Which of 13 crystals of space group I-4 that contain oxygen has an elastic constant C33 of 115 GPa, within 9 GPa? The elastic constant C33 is calculated for one candidate at a time. The calculations use MACE-MPA-0 in MACE 0.3.16. The table below shows the volume per atom for each candidate. These values come from earlier calculations.

<table>
<tr><th>candidate</th><th>volume per atom (Å³)</th></tr>
<tr><td>ZrHfNbGeO8</td><td>10.957</td></tr>
<tr><td>ScHf2TaO8</td><td>11.178</td></tr>
<tr><td>ScNbGe2O8</td><td>10.401</td></tr>
<tr><td>Mg4SiGeO8</td><td>12.155</td></tr>
<tr><td>HfGe2SnO8</td><td>10.637</td></tr>
<tr><td>BeSeO4</td><td>13.625</td></tr>
<tr><td>ZrHfTiGeO8</td><td>10.898</td></tr>
<tr><td>AgGeBO4</td><td>12.462</td></tr>
<tr><td>Al4As3PO16</td><td>17.220</td></tr>
<tr><td>LaTaSi2O8</td><td>10.956</td></tr>
<tr><td>BeTeO4</td><td>14.801</td></tr>
<tr><td>SiGeSn2O8</td><td>10.410</td></tr>
<tr><td>ZnCu2SnO4</td><td>13.242</td></tr>
</table>

The choice is guided by earlier results. In crystals of space group I-4 that contain oxygen, the volume per atom and the elastic constant C33 mostly move in opposite directions. A larger volume per atom points to a lower elastic constant C33. Mg4SiGeO8 is calculated first. The result is 148 GPa. Too high. The next candidate needs a larger volume per atom. That is ZnCu2SnO4, at 13.242 Å³. Its result is 130 GPa. Use a straight line through the two latest results. It suggests a volume per atom of about 14.148 Å³. The nearest candidate left is BeSeO4, at 13.625 Å³. It gives 71 GPa. The search ends here without a match. The results so far and the guiding rule place the wanted volume per atom between 13.242 Å³ and 13.625 Å³. No untried candidate falls in that range. The closest result came from ZnCu2SnO4, with 130 GPa.